The question for Y3BiSe2O4 (Amm2) is at which biaxial strain in the (010) plane its strain normal to the plane reaches -0.29 %, within 0.05 %. I am answering it with PBEsol calculations in VASP. Runs are possible only at -1, -0.5, +0.5 and +1 %, so the answer has to come from these settings.

I started at +1 %, which gives -0.53 %. The value so far was too low. Since a crystal that is stretched in a plane usually gets thinner across it, I moved to +0.5 %, on the side this points to, and obtained -0.27 %. This meets the target within the tolerance, so I concluded the search after two runs.